## Finding the thickness of a film with (11-20) faces that gives SnGeSiC (R3m) a chosen mean nearest-neighbour distance

This section determines the thickness of a film with (11-20) faces that brings the mean nearest-neighbour distance of SnGeSiC (R3m) to 2.001 Å within 0.003 Å. The calculations use PET-OMAD-S in UPET 0.3.1. The setting must come from the list 3.8, 5.7, 7.5 and 9.4 Å, as these are the only values at which a run is possible.

The first run, at 5.7 Å, gives 2.046 Å.

Too high a value and only one run leave the direction open. A second calculation at 9.4 Å returns 2.057 Å.

The previous step moves away from the target. We therefore run at 3.8 Å, on the opposite side, and obtain 2.002 Å.

The result is close enough to the target of 2.001 Å, so no further run is needed.